This section describes a search among 9 films that contain thorium for a density of states near the Fermi level of 0.69 states/eV per atom (tolerance 0.03 states/eV per atom). Candidates were calculated sequentially with PBEsol in the unnamed code. Each candidate's mean nearest-neighbour distance is already known from earlier calculations, and the values are tabulated as follows.

| candidate | crystal structure | film | mean nearest-neighbour distance (Å) |
|---|---|---|---|
| ThCd2(11-20) | – | 8 Å, Th at the surface | 3.052 |
| ThGe2(001) | – | 10 Å, Th at the surface | 2.730 |
| Th3Si2(101) | P4/mbm | 7.3 Å | 2.778 |
| Th3LaZn2(110) | Fmm2 | 7.3 Å | 2.966 |
| ThCu2(10-11) | – | 10 Å, Cu at the surface | 2.614 |
| ThPb(11-20) | R-3m | 8.7 Å | 3.314 |
| Th4CuAg(101) | – | 9 Å, Ag at the surface | 2.943 |
| ThAlRh(10-10) | P-62m | 6.1 Å | 2.674 |
| ThAgPO(100) | P4/nmm | 9.9 Å | 2.414 |

Among films that contain thorium, a larger mean nearest-neighbour distance has in earlier results mostly gone with a higher density of states near the Fermi level. The selection of candidates was guided accordingly.

1. For ThAgPO(100), taken first, the result is 0.12 states/eV per atom.
2. Being below the target, this result points to a larger mean nearest-neighbour distance. Th3Si2(101), with 2.778 Å, was therefore calculated next and gives 0.93 states/eV per atom.
3. A linear estimate from the two most recent results places the target near a mean nearest-neighbour distance of 2.670 Å. The nearest remaining candidate is ThAlRh(10-10), with 2.674 Å, which yields 0.69 states/eV per atom.

Its value matches the target of 0.69 states/eV per atom within the tolerance, so this is the crystal being looked for.